The question for Si (diamond) is which thickness of a hydrogen-capped film with (311) faces puts its ionisation energy at 5.616 eV, allowing 0.030 eV either way. We find out with HISS calculations in the unnamed plane-wave code. The calculations start from structures that had already been relaxed with HSE06. The settings available for the runs were 6.6, 9.8, 13.1 and 16.4 Å, and no others.

The first run, at 6.6 Å, gives 5.961 eV. With the first run at an extreme setting and its value too high, every remaining setting lies on one side of it. Of these, we take 13.1 Å next, and it gives 5.449 eV. The target lies between the results at 6.6 Å and 13.1 Å, so we try 9.8 Å, which lies between them. It gives 5.604 eV. The result is within the tolerance, so the search is complete after three runs in total.

All of the runs described above are gathered in the table that follows, in the order they were made.

| thickness (Å) | ionisation energy (eV) |
|---|---|
| 6.6 | 5.961 |
| 13.1 | 5.449 |
| 9.8 | 5.604 |